Finding the biaxial strain in the (0001) plane that gives InN (wurtzite) a target volume per atom

We ask at which biaxial strain in the (0001) plane the volume per atom of InN (wurtzite) reaches 15.267 Å³, within 0.020 Å³. We answer this with PBEsol calculations in Quantum ESPRESSO. Calculations are available only at -2.25, -1.5, -0.75 and 0 %.

At -2.25 %, the first calculation yields 14.971 Å³.

The current result is too low. It is known that stretching a crystal usually gives it more volume. This points to -0.75 %, which yields 15.256 Å³.

This is within the tolerance, so no further run is needed.